## The ionisation energy of films that contain oxygen: a targeted screening

The task is to find, among 14 films that contain oxygen, a crystal with an ionisation energy of 7.8 eV to within 0.1 eV. Each candidate is calculated in turn with PBE0@PBE in GPAW 26.7.0. All structures had previously been relaxed with PBEsol, a different method from the one used for the properties.

The candidates and their band gaps, known from earlier calculations, are listed below.

| candidate | crystal structure | film | band gap (eV) |
|---|---|---|---|
| SnSiO4(010) | Cmmm | 9.7 Å | 3.80 |
| SiGeO4(001) | P2_1 | 21.1 Å | 5.60 |
| HfSO(001) | P2_13 | 5.6 Å | 4.46 |
| Mg2ZnGeO4(110) | – | 8 Å, Ge at the surface | 3.68 |
| Si2Ge2PN3O2(100) | – | 10 Å, P at the surface | 3.73 |
| Ba2PbO4(001) | I4/mmm | 6.6 Å | 3.29 |
| ZrGeO4(001) | I4_1/a | 7.9 Å | 6.60 |
| Ga2O3(0001) | R-3c | 6.7 Å | 5.69 |
| ZrHfO4(001) | P2_1 | 15.6 Å | 5.17 |
| Li3Al2GaO6(100) | C2/m | 4.3 Å | 4.66 |
| LaAlO3(11-20) | R-3c | 10.7 Å | 6.24 |
| Si5S2O8(001) | – | 9 Å, S at the surface | 4.96 |
| KAgSiO3(001) | C2/c | 5.0 Å | 4.83 |
| TaAgO3(11-20) | R-3c | 5.5 Å | 4.53 |

Among films that contain oxygen, a larger band gap has mostly gone with a higher ionisation energy in earlier results, which helped direct the search. For the first candidate, KAgSiO3(001), the calculation gives 6.0 eV. The value falls short of the target, so the next candidate has a larger band gap. This is LaAlO3(11-20), with 6.24 eV, and it gives 7.8 eV. That places it within the tolerance, and the search concludes after two runs.